Goal: find which of 11 films that contain indium has a surface energy of 0.30 J/m², within 0.04 J/m². Candidates are calculated one at a time with MACE-MPA-0 in MACE 0.3.16.

Earlier calculations have already provided the mean nearest-neighbour distance of every candidate:

```
candidate,crystal structure,film,mean nearest-neighbour distance (Å)
AlIn2As2P(010),Imm2,6.2 Å,2.52
InSb(100),I-4m2,8.7 Å,3.01
GaIn2Te3(100),Immm,6.5 Å,2.98
InPt2As(100),Pmn2_1,3.7 Å,2.53
MgGaInO4(11-20),R3m,6.7 Å,1.97
Sc4InN5(100),C2/m,18.4 Å,2.17
AlInAg2Se4(100),I-4,9.0 Å,2.46
AlInCO(11-20),P3m1,6.9 Å,1.93
Al2GaIn3N6(010),Cm,14.9 Å,1.95
AlIn2Cu3O6(010),C2/m,9.5 Å,1.91
ScInO3(11-20),R3c,10.8 Å,2.07
```

For films that contain indium, earlier results link a larger mean nearest-neighbour distance mostly to a lower surface energy. The next candidate is chosen accordingly. Starting with AlInCO(11-20), we obtain a surface energy of 0.39 J/m². This is too high, so next is a crystal with a larger mean nearest-neighbour distance: MgGaInO4(11-20), with 1.97 Å. It gives 1.05 J/m². MgGaInO4(11-20) breaks the rule of thumb, moving the result away from the target. So mean nearest-neighbour distance is not all that counts, and the search goes on. Since the value is too high, we pick AlInAg2Se4(100), whose mean nearest-neighbour distance is larger at 2.46 Å. The result is 0.53 J/m². Too high. We move to a larger mean nearest-neighbour distance and take InPt2As(100) (2.53 Å), which gives 0.60 J/m². InPt2As(100) goes against the expected trend and lands further from the target, so more than mean nearest-neighbour distance matters here. The search continues. Since the value is too high, we pick GaIn2Te3(100), whose mean nearest-neighbour distance is larger at 2.98 Å. The result is 0.30 J/m². The target of 0.30 J/m² is met, and the search ends with this crystal.